Zn3Cd2Te4Se (R3m): search over pressure for a target band gap

The question was at which pressure the band gap of Zn3Cd2Te4Se (R3m) came to 1.689 eV, within 0.005 eV. This was answered by B3LYP calculations in VASP. The crystal structures had been relaxed with r2SCAN before these calculations. Only the settings 0, 0.5, 1, 1.5 and 2 GPa were available for runs.

First run at 2 GPa: 1.728 eV. The first run had used a setting at one end of the range, and its result was too high. Only settings on one side were left, so 1 GPa came next. It gave 1.679 eV. The results at 1 GPa and 2 GPa lay on either side of the target. A run at 1.5 GPa, between the two, gave 1.705 eV. No setting met the target of 1.689 eV. The neighbouring settings 1 GPa and 1.5 GPa bracketed it, but neither result was within the tolerance. The closest was 1 GPa, with 1.679 eV. A straight line between the two results reached the target at about 1.19 GPa.